## Which of the crystals of three elements has the wanted band gap

This section describes a search among 14 crystals of three elements for a band gap of 1.453 eV, allowing 0.100 eV. Candidates are calculated one at a time with GLLB-SC in GPAW 26.7.0. Before these calculations, the structures were relaxed with a different method, r2SCAN+D3(BJ). The mean atomic mass of each candidate is already known and is listed in the table below.

<table>
<tr><th>candidate</th><th>mean atomic mass (u)</th></tr>
<tr><td>GaInSe2 (P3m1)</td><td>86</td></tr>
<tr><td>ZrSn2S6 (C2/m)</td><td>58</td></tr>
<tr><td>Bi3SbS6 (Cm)</td><td>94</td></tr>
<tr><td>BiSbS3 (Cm)</td><td>85</td></tr>
<tr><td>ZnSn5O6 (Pmm2)</td><td>63</td></tr>
<tr><td>Ga4SeS3 (Cm)</td><td>57</td></tr>
<tr><td>Sb4Te5Se (C2/m)</td><td>120</td></tr>
<tr><td>ZrSeS (C2/m)</td><td>67</td></tr>
<tr><td>W2SeS3 (Pmn2_1)</td><td>90</td></tr>
<tr><td>SiSeS (Ima2)</td><td>46</td></tr>
<tr><td>Ga8Se5S3 (P3m1)</td><td>66</td></tr>
<tr><td>BiSbS3 (C2/m)</td><td>85</td></tr>
<tr><td>Be4I5Br3 (P1)</td><td>76</td></tr>
<tr><td>CdH2O2 (P-3m1)</td><td>29</td></tr>
</table>

The search is guided by a trend seen in earlier results for crystals of three elements, namely that those with a higher mean atomic mass mostly have a smaller band gap.

We begin with SiSeS, whose band gap comes out at 4.018 eV. Too high. Following the rule of thumb, we move to a higher mean atomic mass and calculate BiSbS3 (Cm) (85 u), which gives 1.826 eV. This is too high, so the next candidate should have a higher mean atomic mass. We take W2SeS3, with a mean atomic mass of 90 u, and obtain 1.498 eV. The result agrees with the target within the tolerance, so the search ends with this crystal.